Which of 10 crystals of two elements reaches a maximum zone-centre phonon frequency without LO shift of 111.8 cm⁻¹, within 20.0 cm⁻¹? Candidates are calculated one after another with rev-vdW-DF2 in CP2K.

The mean nearest-neighbour distance of each candidate is known from earlier calculations and is listed below.

<table>
<tr><th>candidate</th><th>structure</th><th>mean nearest-neighbour distance (Å)</th></tr>
<tr><td>BaSn5</td><td>P6/mmm</td><td>3.2195</td></tr>
<tr><td>TiPd3</td><td>Cu3Au type</td><td>2.7616</td></tr>
<tr><td>RuBi2</td><td>Pnnm</td><td>2.7650</td></tr>
<tr><td>HgTe</td><td>zinc blende</td><td>2.8877</td></tr>
<tr><td>SrN2</td><td>I4/mmm</td><td>1.6867</td></tr>
<tr><td>Cd3Pd2</td><td>P-3m1</td><td>2.7650</td></tr>
<tr><td>HfRu</td><td>CsCl type</td><td>2.7981</td></tr>
<tr><td>BaGe2</td><td>CdI2 type</td><td>2.8850</td></tr>
<tr><td>HfO2</td><td>I4_1/amd</td><td>2.0464</td></tr>
<tr><td>GaAs</td><td>zinc blende</td><td>2.4916</td></tr>
</table>

Earlier results for crystals of two elements show that those with a larger mean nearest-neighbour distance mostly have a lower maximum zone-centre phonon frequency without LO shift. This guides the choice of the next candidate. Starting with Cd3Pd2, the calculated maximum zone-centre phonon frequency without LO shift is 177.4 cm⁻¹. The result is above target. Next is HfRu, with a larger mean nearest-neighbour distance of 2.7981 Å, giving 160.7 cm⁻¹. HgTe follows, chosen for its larger mean nearest-neighbour distance of 2.8877 Å. Result: 104.2 cm⁻¹. This is close enough to 111.8 cm⁻¹. The crystal sought has been found after three runs.